Among 14 crystals that contain antimony, which one has a maximum zone-centre phonon frequency without LO shift of 832 cm⁻¹ to within 20 cm⁻¹? We calculate the maximum zone-centre phonon frequency without LO shift with PET-OMAD-S in UPET, taking one candidate at a time.

Earlier calculations provide the volume per atom of every candidate. These values are collected in the following table.

```
candidate    structure  volume per atom (Å³)
Al2GaSbAs2          Cm                  24.8
BSbN2             P3m1                  10.6
Al4SbAs3            Cm                  24.3
Tl2BiSbS4         C2/m                  25.4
B3SbAsP             Cm                  14.1
Y3Sc2InSb6        P3m1                  27.1
GeBiSbS4         I-4m2                  23.0
Zr3Si3Sb8          P-6                  23.3
NaTlSb2S4         C2/m                  23.9
K2AuSb            Cmcm                  32.6
GaIn3Sb3As        Amm2                  31.5
SrGeSb              R3                  30.2
Li3Sb         P6_3/mmc                  19.2
AlIn3Sb2As2         Pm                  29.9
```

We know from earlier results that, within crystals that contain antimony, a larger volume per atom usually comes with a lower maximum zone-centre phonon frequency without LO shift, and we let this guide the choice.

Starting with Tl2BiSbS4, we obtain a maximum zone-centre phonon frequency without LO shift of 238 cm⁻¹. The result lies below the target, and we therefore turn to a crystal with a smaller volume per atom: BSbN2, whose volume per atom is 10.6 Å³. It gives 828 cm⁻¹. Since the result falls within the tolerance, the search ends with this crystal.